This section searches 11 crystals that contain caesium for one with a refractive index of 1.84 within 0.01. Each candidate's refractive index is calculated in turn with LDA, using Quantum ESPRESSO. The crystal structures were relaxed beforehand with PBEsol, a different method from the one used for the values here.

Earlier calculations give the following values of band gap for the candidates.

```
candidate          structure  band gap (eV)
Cs2SiF6                Fm-3m            7.0
CsMgF3      cubic perovskite            6.8
CsH                rock salt            1.9
Cs2LiLaCl6             Fm-3m            4.8
CsKHCl                  P4mm            2.6
Cs3BrCl2               P-6m2            4.2
Cs2PtCl6               Fm-3m            1.9
Cs2O                    R-3m            0.8
Cs2NaLaCl6             Fm-3m            5.0
CsN3                  P4/mmm            3.6
CsHF2                 I4/mcm            6.3
```

The choice is guided by earlier results for crystals that contain caesium, in which a larger band gap usually accompanies a lower refractive index.

First to be calculated is Cs2O, with a refractive index of 2.18. The result lies above the target. The next choice, Cs3BrCl2, has a larger band gap of 4.2 eV and gives 1.62. Linear estimate from the last two results: band gap about 2.9 eV. Closest remaining candidate: CsKHCl, at 2.6 eV. Result: 1.64. The value falls short of the target, so the next candidate should have a smaller band gap. CsH, at 1.9 eV, gives 1.84. That matches the target of 1.84 to within tolerance, so this crystal is the one sought, found after four runs.